In this example we search 11 crystals that contain tantalum for a minimum direct gap of 1.9 eV, allowing 0.1 eV, and we calculate the minimum direct gap of one candidate at a time with r2SCAN in VASP. The following table summarises the mean nearest-neighbour distance for all candidates, as obtained in earlier calculations.

| candidate | structure | mean nearest-neighbour distance (Å) |
|---|---|---|
| LiTaO3 | Cmcm | 1.90 |
| TaNbAl2O8 | Cm | 1.86 |
| LaTaPb2O6 | C2/m | 2.13 |
| ScTaGe2O6 | Amm2 | 1.92 |
| TaNbO5 | Pmm2 | 1.88 |
| TaNb3Ga4O16 | C2 | 1.92 |
| TaTl3S4 | I-43m | 2.61 |
| TaIrSn | half-Heusler | 2.68 |
| Lu2TaN3O | Immm | 2.04 |
| TaNbO5 | P1 | 1.93 |
| YTaO4 | P2_1/c | 2.01 |

Since earlier results for crystals that contain tantalum mostly pair a larger mean nearest-neighbour distance with a smaller minimum direct gap, we can use the mean nearest-neighbour distance to steer the search among these candidates.

Beginning with TaNb3Ga4O16, we find a minimum direct gap of 3.8 eV. This is too high, so a crystal with a larger mean nearest-neighbour distance is chosen next: TaIrSn, with a mean nearest-neighbour distance of 2.68 Å. It gives 1.9 eV. This crystal thus meets the target of 1.9 eV within the tolerance, and the search is complete after two runs.